**Search over pressure for a target lattice parameter a in SiGe2Pb3 (P3m1)**

This section follows a search for the pressure that brings the lattice parameter a of SiGe2Pb3 (P3m1) to 4.4793 Å, with a tolerance of 0.0030 Å, based on PBE runs in VASP. Runs are available at 0, 0.5, 1 and 1.5 GPa and at no other settings, which means the setting in question can only be one of these.

A first calculation at 0 GPa yields 4.5176 Å. It is known that pressure usually shortens the lattice parameters. With the current value too high, this pointed the search toward 1 GPa, and the run there gave 4.4793 Å. This satisfies the tolerance, and the search is complete.